A mean nearest-neighbour distance of 2.1685 Å, within 0.0500 Å, is looked for among 15 crystals that contain magnesium. Candidates are calculated singly with PET-OMAD-S in UPET. Known values of mean atomic mass for all candidates are given in the following table.

| candidate | structure | mean atomic mass (u) |
|---|---|---|
| Y3Mg2In | P-3m1 | 72 |
| MgZn3O4 | R3m | 36 |
| Mg2SiO4 | Imma | 20 |
| KMgCl3 | cubic perovskite | 34 |
| MgAl | R-3m | 26 |
| Na4MgAu | I422 | 52 |
| MgHgTe2 | I-42d | 120 |
| Mg3ZnSe2S2 | Cm | 45 |
| MgInBr3 | Pnma | 76 |
| MgSe2 | Pa-3 | 61 |
| Mg2TiGeO6 | R3 | 27 |
| Mg3ZnGe2O8 | R-3m | 29 |
| MgSnO3 | cubic perovskite | 38 |
| Li2MgZnAs2 | P-4m2 | 42 |
| MgPbTeSe | R3m | 110 |

Earlier results for crystals that contain magnesium show that those with a higher mean atomic mass mostly have a larger mean nearest-neighbour distance. This was used to guide the choice of candidates. For Li2MgZnAs2, the first candidate, a mean nearest-neighbour distance of 2.5950 Å is calculated. The value lies above the target, and a candidate with a lower mean atomic mass is taken: Mg2SiO4 (20 u), which gives 1.7881 Å. Fitting a straight line to the last two results gives a mean atomic mass of about 30 u. So Mg3ZnGe2O8 is next, at 29 u. Its result is 1.8702 Å. The result is below the target. MgZn3O4, whose mean atomic mass is higher (36 u), is calculated next, and 1.9705 Å is obtained. With the result below the target, MgSnO3 is calculated next, as its mean atomic mass of 38 u is higher. This yields 2.1576 Å. This crystal is therefore the one that was sought, and the search ends after five runs.